## Screening crystals that contain chlorine by Fermi velocity

Target: a Fermi velocity of 2.48 ×10⁵ m/s, within 0.10 ×10⁵ m/s. Candidates: 10 crystals that contain chlorine. Each is calculated with LDA in GPAW 26.7.0, one at a time. Before these calculations, all structures had been relaxed with rev-vdW-DF2.

For each candidate, the mean atomic mass is known in advance. The values are:

<table>
<tr><th>candidate</th><th>mean atomic mass (u)</th></tr>
<tr><td>CuCl2 (R-3m)</td><td>44.8</td></tr>
<tr><td>SnPbSbCl (Amm2)</td><td>120.8</td></tr>
<tr><td>Fe2PCl (P4mm)</td><td>44.5</td></tr>
<tr><td>Ni2AsCl (P4mm)</td><td>56.9</td></tr>
<tr><td>Au2ICl (Amm2)</td><td>139.1</td></tr>
<tr><td>Cu2AsCl (P4mm)</td><td>59.4</td></tr>
<tr><td>FeCl2 (CdI2 type)</td><td>42.2</td></tr>
<tr><td>NbBiCl (P3m1)</td><td>112.4</td></tr>
<tr><td>FeCl2 (R-3m)</td><td>42.2</td></tr>
<tr><td>Fe2AsCl (P4mm)</td><td>55.5</td></tr>
</table>

For crystals that contain chlorine, a higher mean atomic mass mostly goes with a higher Fermi velocity. The choice of candidate follows this.

The search begins with SnPbSbCl. The calculated Fermi velocity is 6.84 ×10⁵ m/s.

To bring the value down, a crystal with a lower mean atomic mass is chosen. This is FeCl2 (CdI2 type) (42.2 u), which gives 1.38 ×10⁵ m/s.

A linear estimate from the last two results gives a mean atomic mass of about 58.0 u. The closest remaining candidate is Ni2AsCl (56.9 u), which gives 2.46 ×10⁵ m/s.

This meets the target. Ni2AsCl gives 2.46 ×10⁵ m/s. The search took three runs.